Finding the strain along [001] under uniaxial stress that gives InCu7O4 (P2/m) a target transverse strain

I look for the strain along [001] under uniaxial stress at which the transverse strain of InCu7O4 (P2/m) comes to −0.7 %, within 0.2 %, using PBE in VASP 6.6.1. Only the settings -3, -1.5, +1.5 and +3 % can be calculated here.

The run at −1.5 % comes first and gives 0.8 %.

Because a crystal that is stretched in one direction usually shrinks across it and the current value is too high, the next setting to try is +3 %. It gives −1.5 %.

The last two runs, joined by a straight line, point to about +1.4 %. I take +1.5 % as the nearest setting and obtain −0.8 %.

It meets the target of −0.7 % within the tolerance, so I made no further runs.